The target is a lattice parameter c of 3.106 Å for GaSb (I-4m2), with a tolerance of 0.001 Å. We vary the pressure and compute each setting with r2SCAN in VASP. The setup permits runs at 0, 0.5, 1 and 1.5 GPa. No intermediate or further settings enter the calculation.

We start at 0 GPa and obtain 3.135 Å. The current value is too high. Since pressure usually shortens the lattice parameters, the search moves to 0.5 GPa, which gives 3.124 Å. From a linear estimate through the last two points, the target lies at about 1.32 GPa. At the nearest setting, 1.5 GPa, we find 3.106 Å. With this result inside the tolerance around the target of 3.106 Å, the search concludes after three runs.